# Crystals of space group R3m: picking one by its elastic constant C33

We have 11 crystals of space group R3m and want one whose elastic constant C33 is 77 GPa, give or take 8 GPa. We calculate the elastic constant C33 for one candidate after another with PET-OMat-S in UPET 0.3.1. The table below collects the mean nearest-neighbour distance of each candidate, as earlier calculations give it.

| candidate | mean nearest-neighbour distance (Å) |
|---|---|
| Cd5TeSeS3 | 2.615 |
| Ni2Cu3AgSn2 | 2.607 |
| ZnIn3Pt2 | 2.717 |
| AlCoNi2 | 2.458 |
| MgMnTe2 | 2.760 |
| Al5Sb4As | 2.629 |
| Ga4SbAs2P | 2.478 |
| MgGeN2 | 1.893 |
| In2CoNiBi2 | 2.707 |
| Al4InP4N | 2.263 |
| Ti3Cu7Mo3 | 2.503 |

We lean on a trend from earlier results. In crystals of space group R3m, the ones with a larger mean nearest-neighbour distance mostly show a lower elastic constant C33, and that tells us where to look. We start with Al5Sb4As, and its elastic constant C33 comes out at 105 GPa. That lands too high. We choose In2CoNiBi2, which has a larger mean nearest-neighbour distance of 2.707 Å, and get 83 GPa. So this is the crystal we are looking for, and we stop after two runs.